Adjusting biaxial strain in the (001) plane to reach a set density in CoCuSi2 (Pmc2_1)

The aim was to find the biaxial strain in the (001) plane at which the density of CoCuSi2 (Pmc2_1) reached 5.993 g/cm³, within 0.007 g/cm³. Calculations with PET-OMAD-S in UPET 0.3.1 were used to answer this. Runs were possible only at the following settings: 0, +0.75, +1.5 and +2.25 %.

The search began at 0 %, which gave 6.089 g/cm³. The current value was too high, and stretching a crystal usually lowers its density. Accordingly, +1.5 % was chosen as the next setting. Its run gave 5.995 g/cm³. This was within the tolerance of the target, and the search ended after two runs.